# Pressure and the mean nearest-neighbour distance of CuPd (CsCl type)

The task is to find the pressure that brings the mean nearest-neighbour distance of CuPd (CsCl type) to 2.5699 Å. A deviation of up to 0.0050 Å is accepted. We use CHGNet 0.3.0 in the chgnet package. The available settings are 0, 5, 10 and 20 GPa. No others can be used.

The first run, at 10 GPa, gives 2.5591 Å. A value that is too low calls for a change of setting. Since pressure usually brings the atoms closer together, the change went toward 0 GPa. This gave 2.6104 Å. Since the target lies between the results at 0 GPa and 10 GPa, we choose 5 GPa. This gives 2.5836 Å. Two neighbouring settings, 5 GPa and 10 GPa, bracket the target of 2.5699 Å. Their results both fall outside the tolerance. No other settings lie between them. The best is 10 GPa, with 2.5591 Å. Interpolating in a straight line gives about 7.8 GPa.